Here I try to find, out of 12 crystals that contain cobalt, one whose density of states near the Fermi level is 1.1 states/eV per atom within 0.1 states/eV per atom. Each candidate is calculated separately with PBE in SIESTA. I list below the mean nearest-neighbour distance of each candidate, as known from earlier calculations.

| candidate | structure | mean nearest-neighbour distance (Å) |
|---|---|---|
| CoPt2Rh | C2/m | 2.697 |
| Al2CoRu | I4/mmm | 2.543 |
| CoCuSiGe | Pm | 2.343 |
| CoAuSi2 | Pmn2_1 | 2.364 |
| CoPd | WC type | 2.639 |
| Al2CoPt2 | Imm2 | 2.497 |
| TaCoNiIr | Pmmm | 2.632 |
| CoNi2RuSi4 | Pm | 2.329 |
| FeCoNiPd | Pmmm | 2.563 |
| CoPd2Si6 | Immm | 2.378 |
| Co3PdSi2Ge2 | Pm | 2.334 |
| MnFe3Co2 | P-3m1 | 2.470 |

Among crystals that contain cobalt, those with a larger mean nearest-neighbour distance have mostly shown a higher density of states near the Fermi level in earlier results. I relied on this when selecting candidates.

For Al2CoPt2, the first candidate, I get 0.7 states/eV per atom. To bring the value up, I pick CoPt2Rh, with a larger mean nearest-neighbour distance (2.697 Å), and get 1.3 states/eV per atom. A linear estimate gives a mean nearest-neighbour distance of about 2.630 Å. The nearest remaining candidate is TaCoNiIr with 2.632 Å, and its result is 0.6 states/eV per atom. The last two results, joined by a straight line, suggest a mean nearest-neighbour distance of about 2.678 Å. I take CoPd (2.639 Å) as the nearest candidate left and get 1.0 states/eV per atom. This crystal meets the target of 1.1 states/eV per atom, which ends the search.